Biaxial strain in the (0001) plane as a control on the density of TaNbN2 (P-6m2)

Using PET-OMAD-S in UPET 0.3.1, we look for the biaxial strain in the (0001) plane that brings the density of TaNbN2 (P-6m2) to 12.040 g/cm³, allowing a tolerance of 0.020 g/cm³. No settings other than -1.5, -1, -0.5 and 0 % were considered in the runs.

The search opens with a run at 0 %, which gives 12.003 g/cm³. The current value is too low, and the physics offers a clear guide here: stretching a crystal usually lowers its density. Following this, the search turns to -1 %, where the value is 12.163 g/cm³. With the target between the values at -1 % and 0 %, a run at the intermediate setting -0.5 % follows. It yields 12.082 g/cm³. Between the adjacent settings -0.5 % and 0 %, the results enclose the target of 12.040 g/cm³, but each lies outside the tolerance, so no setting qualifies. The closest result, 12.003 g/cm³, comes from 0 %. A linear estimate puts the crossing at about -0.23 %.